## Finding the pressure that gives ZrNbSiGe (Pmm2) the volume per atom I want

To find the pressure at which ZrNbSiGe (Pmm2) has a volume per atom of 16.475 Å³ (within 0.060 Å³), I ran a series of LDA calculations with VASP 6.6.1. Only 0, 3, 6 and 12 GPa are available as settings for the runs.

A first calculation at 0 GPa comes out at 16.817 Å³.

Because pressure lowers the volume per atom, a result that is too high points toward 3 GPa. Running that setting gives 16.475 Å³.

That is within the tolerance of the target, so the search stops here.